# EuBi2BrO4 (P4/mmm): strain normal to the plane as a function of biaxial strain in the (001) plane

The question is at which biaxial strain in the (001) plane the strain normal to the plane of EuBi2BrO4 (P4/mmm) reaches -1.85 %, within 0.20 %. Calculations with PET-OMat-S in UPET answer it. Each run must use one of the settings -2.4, -1.2, +1.2 and +2.4 %.

At +1.2 % the result is -0.98 %. The value so far is too high. It is known that a crystal that is stretched in a plane usually gets thinner across it. The next setting is chosen on the side this points to. That setting is +2.4 %. It gives -1.71 %. The target is met at +2.4 %. The value there is -1.71 %. The search used two runs.